At what biaxial strain in the (0001) plane does Ge3N4 (P31c) reach a volume per atom of 12.14 Å³, to within 0.01 Å³? I run LDA calculations in VASP to answer that. I can run the calculations at -0.5, 0, +0.5 and +1 % and at no other settings.

At 0 %, the first run comes out at 12.22 Å³. So far the value comes out too high. I choose -0.5 % next because stretching a crystal usually gives it more volume, and it gives 12.14 Å³. That result is close enough to 12.14 Å³, and the search ends after two runs.